**Search for the biaxial strain in the (010) plane that gives WMoSi2Ge2 (Cm) a target density**

At which biaxial strain in the (010) plane does the density of WMoSi2Ge2 (Cm) come to 9.260 g/cm³, within 0.020 g/cm³? Calculations with PBEsol, run in GPAW, are used to answer this. Only the settings -1.2, 0, +1.2 and +2.4 % can be used for runs.

At -1.2 %, the first result is 9.598 g/cm³. So far the result is too high. It is known that stretching a crystal usually lowers its density. The next setting was therefore 0 %, which gave 9.432 g/cm³. A linear estimate from the last two runs puts the target near +1.2 %. The closest setting available is +1.2 %, which gives 9.269 g/cm³. This is close enough to the target. The search was completed in three runs.